**Adjusting pressure to reach a target band gap in CdSe (wurtzite)**

For CdSe (wurtzite), the pressure is varied until the band gap comes to 0.761 eV within 0.009 eV, with each run calculated by PBEsol in PySCF. All structures come from an earlier relaxation with LDA. Runs are possible only at the following settings: 0, 2, 4 and 6 GPa.

At 4 GPa, the first result is 0.703 eV. The result lies below the target. To find out which way to move, a second run is made at 0 GPa, giving 0.578 eV.

Following a linear estimate from the last two results, the target lies near 5.9 GPa, so the next run is at 6 GPa. It gives 0.755 eV. With this result inside the tolerance, no further runs are needed.

All of the runs mentioned above appear in the following table, in the order they were carried out.

```
pressure (GPa)  band gap (eV)
4                       0.703
0                       0.578
6                       0.755
```